## Finding the thickness of a film with (110) faces that gives GaP (zinc blende) a set band gap

Quantum ESPRESSO calculations with PBEsol guide the search. The target is a band gap of 1.135 eV for GaP (zinc blende), within 0.040 eV. We vary the thickness of a film with (110) faces. We can run the calculation only at 3.8, 7.7, 11.5 and 15.4 Å.

The search starts at 3.8 Å, with a result of 1.772 eV.

The first run used a setting at one end of the range and gave a value that is too high. Only settings on one side remain. The next run therefore uses 11.5 Å, which gives 1.030 eV.

The results at 3.8 Å and 11.5 Å bracket the target. The next run, at 7.7 Å, lies between them and yields 1.122 eV.

This meets the target of 1.135 eV. The search ends.